**The lattice parameter a of PtAs2 (Pa-3) as a function of share of Pt replaced by Pd**

Calculations with r2SCAN, run in VASP, were set up to find the share of Pt replaced by Pd at which the lattice parameter a of PtAs2 (Pa-3) reached 6.0143 Å, give or take 0.0009 Å. Only a fixed set of settings was available for the simulations: 0, 25, 50, 75 and 100 %.

A first calculation at 50 % yielded 6.0180 Å.
The value was above the target, but one run gave no direction, so the next was made at 100 %, giving 6.0271 Å.
The last two runs, joined by a straight line, pointed to roughly 30 %. At 25 %, the closest setting on offer, the result was 6.0139 Å.
The value was within the tolerance of the target, which ended the search after three runs.